**Screening of crystals of space group Pm for a given formation energy**

Task: find which of 12 crystals of space group Pm has a formation energy of -0.6405 eV/atom, within 0.1000 eV/atom. The formation energy is calculated for one candidate at a time with PBEsol in VASP 6.6.1.

Starting point: mean nearest-neighbour distance per candidate, from earlier calculations.

| candidate | mean nearest-neighbour distance (Å) |
|---|---|
| TaSi5Ge4C2 | 2.126 |
| ZrHf2SnO8 | 2.049 |
| ZrTaNbMo3C6 | 2.172 |
| ZnGeTe3 | 2.721 |
| In6Sb5P | 2.728 |
| Zr2Hf4C5N | 2.291 |
| ZnSnO2 | 2.008 |
| Cu2Ag3AuSn2 | 2.762 |
| TiV3Co2Pd2Si4 | 2.346 |
| Zn3CdSn2O8 | 1.998 |
| Al3Ga2In3N8 | 1.941 |
| Hf2TiWO8 | 1.994 |

Guiding rule, from earlier results for crystals of space group Pm: the mean nearest-neighbour distance and the formation energy mostly rise together, so a larger mean nearest-neighbour distance points to a higher formation energy.

Starting with Hf2TiWO8, the calculated formation energy is -3.0155 eV/atom. The result is too low. In6Sb5P, with a larger mean nearest-neighbour distance (2.728 Å), follows and gives -0.0738 eV/atom. The result is too high. ZnGeTe3, with a smaller mean nearest-neighbour distance (2.721 Å), follows and gives -0.0529 eV/atom. ZnGeTe3 deviates from the expected trend: its value moved away from the target. Mean nearest-neighbour distance alone does not determine the outcome. Continuing. Since the result is above target, TiV3Co2Pd2Si4 is chosen for its smaller mean nearest-neighbour distance of 2.346 Å. It gives -0.6734 eV/atom. This crystal meets the target, and no further candidates need to be checked.